For TiTaO4 (Pmn2_1), the biaxial strain in the (100) plane giving a volume per atom of 11.488 Å³ within 0.030 Å³ is located with PBE calculations in VASP 6.6.1. Computations were restricted to -2, -1, 0, +1 and +2 %.

At +2 %, the first run yields 11.760 Å³. 0 % is chosen next because the value is too high and stretching a crystal usually gives it more volume. It gives 11.468 Å³. This is within tolerance of the target, and the search ends.